# Screening crystals that contain germanium by volume per atom

Of 15 crystals that contain germanium, one is sought whose volume per atom is 16.0 Å³, within 0.6 Å³. Runs use MACE-MPA-0 in MACE, one candidate after another. The mean atomic mass of each candidate is already known and is listed below.

```
candidate    structure  mean atomic mass (u)
Si4GeSn             Cm                    51
HfSiGe2O8         Cmmm                    40
GePb3C2         C222_1                   120
Na2GeO3         Cmc2_1                    28
TiMoGe          I4/mmm                    72
SiGeSn2O8         Cmmm                    39
V3GeS8            Immm                    40
TiSi2GeO8         Imm2                    25
ZrGeO3            Pnma                    42
TiPd6Si3Ge3       P3m1                    76
Ge2B12C             Cm                    19
MgMnGe          P4/nmm                    51
Mg2Ge2Sb3P          C2                    74
CoGe              Pnma                    66
MgGe2TeO6        Fm-3m                    39
```

Earlier results for crystals that contain germanium show that those with a higher mean atomic mass mostly have a larger volume per atom. This guides the choice here, though the rule is drawn from crystals that contain germanium only.

First candidate: GePb3C2. It gives 22.7 Å³. That is too high, so next comes a crystal with a lower mean atomic mass: TiPd6Si3Ge3, at 76 u. It gives 15.9 Å³. Having found the crystal that meets the target, the search stops after two runs.